## Finding the biaxial strain in the (0001) plane that gives Cd2PI (R3m) a chosen volume per atom

This search looks for the biaxial strain in the (0001) plane that gives Cd2PI (R3m) a volume per atom of 30.98 Å³. The tolerance is 0.03 Å³. Each run uses PET-OMat-S+D3(BJ) in UPET 0.3.1. Settings are fixed in advance. They are -1.5, -1, -0.5 and 0 %, and runs are possible at these only.

A first calculation at 0 % gives 31.20 Å³. So far the result is too high. Since stretching a crystal usually gives it more volume, the search moves to -1 %. That run gives 30.78 Å³. The last two runs suggest, on a straight line, a setting of about -0.52 %. The nearest available one is -0.5 %. At -0.5 %, the value is 30.99 Å³. This lies within the tolerance. The search took three runs.